**Mg3Sb2 (P-3m1): share of Sb replaced by Bi required for a given lattice parameter b**

The question was at which share of Sb replaced by Bi the lattice parameter b of Mg3Sb2 (P-3m1) would be 4.5464 Å, with a tolerance of 0.0060 Å. It was answered by runs with PET-OMAD-S in UPET. The runs were restricted to the following settings: 0, 25, 50, 75 and 100 %.

The first run, at 50 %, gave 4.6006 Å. With the result too high and no direction yet known, the next run was placed at 0 %. It gave 4.5481 Å. This lay within the tolerance, and no further settings were tried.